# Finding the pressure that sets the change in volume per atom of NbS2 (P6_3/mmc)

This search looks for the pressure at which NbS2 (P6_3/mmc) has a change in volume per atom of −4.1 %, within 0.3 %. Each run uses rev-vdW-DF2 in CP2K 2026.2. Runs are available only at 2, 4, 6 and 8 GPa.

The search starts at 4 GPa. The result is −6.6 %. This is too low. One run does not show which way to go, so a second run is made at 6 GPa. It gives −8.8 %.

From a straight line through the last two runs, the target lies at about 1.7 GPa. At 2 GPa, the nearest setting, the result is −3.9 %. No further runs are needed. The tolerance is met.